## CdPbS2 (R3m): lattice parameter a against pressure

We search for the pressure that brings the lattice parameter a of CdPbS2 (R3m) to 4.1213 Å. The tolerance is 0.0100 Å. All runs use PET-OMat-S in UPET. We can run at 0, 2, 4 and 6 GPa. No other settings are possible.

A run at 0 GPa comes first. It gives 4.2686 Å. The value so far is too high. We know that pressure usually shortens the lattice parameters. This points to 2 GPa as the next setting. It gives 4.1887 Å.

A straight line through the two latest points suggests 3.7 GPa. Running at 4 GPa, as close as the settings allow, gives 4.1175 Å. This result meets the target. The search stops after three runs.

The runs appear below in the order in which they were carried out.

```
pressure (GPa),a (Å)
0,4.2686
2,4.1887
4,4.1175
```